Pressure as a control on the lattice parameter c of LaScO3 (P3m1)

The task: find the pressure at which LaScO3 (P3m1) has a lattice parameter c of 5.82 Å, within 0.01 Å. We calculate with r2SCAN in VASP. We restrict the search to 0, 1.5, 3 and 4.5 GPa, since these are the only settings at which a run is possible.

The first run, at 0 GPa, gives 5.87 Å.

The last value is too high, and pressure usually shortens the lattice parameters. So we step to 1.5 GPa, where the calculation returns 5.82 Å. This is within the tolerance, so the search stops here.